Adjusting the static permittivity of TeSeO6 (R-3) by strain along [0001] under uniaxial stress

At which strain along [0001] under uniaxial stress does TeSeO6 (R-3) have a static permittivity of 17.39, within 0.06? Calculations with r2SCAN in the unnamed plane-wave code provide the answer. The calculations can only be run at the following settings: -1.2, 0, +1.2 and +2.4 %.

The first run, at 0 %, gives 16.99. We are below the target, and with only one run the way forward is not clear. At -1.2 % the value is 16.68.

Drawing a straight line through the last two results, we expect the target near +1.5 %. We run the closest available setting, +1.2 %, and obtain 17.36. This is within the tolerance of the target, so the search ends here.